# Search among crystals of space group Cm for a specified band gap

The task is to find, among 15 crystals of space group Cm, one whose band gap equals 0.648 eV within 0.100 eV. Each candidate is calculated in turn with the unnamed plane-wave code at the HSE06 level. The crystal structures were relaxed beforehand with r2SCAN. The mean atomic mass of each candidate is already known and is listed below.

\begin{tabular}{lr}
\hline
candidate & mean atomic mass (u) \\
\hline
Al6AsN5 & 26 \\
Ga6As5P & 69 \\
WN & 99 \\
Zn2CdTe2Se & 96 \\
Ga7Sb4As3 & 86 \\
Li4Nb3Mn3Te2O16 & 35 \\
YSc2Ga2InN6 & 43 \\
Al2GaInO6 & 33 \\
ZnGaCuSe3 & 73 \\
In6As5P & 91 \\
Y2ScGa2InN6 & 47 \\
NaLi2TaSe3S & 61 \\
Na2LiTaSe3S & 63 \\
B4As3P & 37 \\
GaBP2 & 36 \\
\hline
\end{tabular}

In earlier results for crystals of space group Cm, the mean atomic mass and the band gap mostly change in opposite directions: a higher mean atomic mass is accompanied by a smaller band gap. The choice of candidates follows this trend.

1. The first candidate is WN, and its band gap comes out as 0.000 eV.
2. As the value lies below the target, Ga7Sb4As3 is selected, having a lower mean atomic mass of 86 u. It gives 0.656 eV.

This crystal is accordingly taken as the one that was looked for, and no further crystals are examined.